### Finding the pressure that gives LiGeBO4 (I-4) the wanted lattice parameter a

At which pressure does the lattice parameter a of LiGeBO4 (I-4) come to 4.492 Å, within 0.004 Å? Calculations with PET-OMAD-S in UPET answer this. Runs can only be set up at the following settings: 0, 1.5, 3 and 6 GPa.

We start at 0 GPa and obtain 4.518 Å. So far the result is too high, and it is known that pressure usually shortens the lattice parameters. The search therefore continues with 3 GPa and obtains 4.470 Å. A straight line through the last two runs reaches the target at about 1.6 GPa. The nearest available setting is 1.5 GPa, which gives 4.493 Å. That is close enough to 4.492 Å to lie within the tolerance, so the search stops after three runs.